Problem: at which biaxial strain in the (11-20) plane does the strain normal to the plane of Zr2Nb3C2N3 (R3m) reach -1.2 %, within 0.1 %? We answer this with calculations using PBEsol in VASP 6.6.1. Runs are possible only at the settings -2, -1, +1 and +2 %.

At +1 %, the calculation gives -0.6 %. The value so far is too high. We know that a crystal that is stretched in a plane usually gets thinner across it. This tells us which side to search. The next setting is +2 %, and it gives -1.2 %. At +2 % we obtain -1.2 %. This lies within the tolerance, so the answer is +2 %. The search used two runs.